The goal is a bulk modulus of 73.7 GPa for SnTe (rock salt), with a tolerance of 1.0 GPa. We vary the pressure and calculate each case with PBEsol in Quantum ESPRESSO. Only a fixed set of settings can be run: 0, 1.5, 3 and 6 GPa.

The first run, at 0 GPa, gives 48.3 GPa. The opening run, at one extreme of the settings, fell short of the target. Because of this, only settings on one side are left. We try 1.5 GPa next and obtain 55.1 GPa.

Drawing a straight line through the last two results, we expect the target near 5.6 GPa. We run at 6 GPa, the closest setting available, and obtain 73.9 GPa. This is within the tolerance of the target, so the search ends after three runs.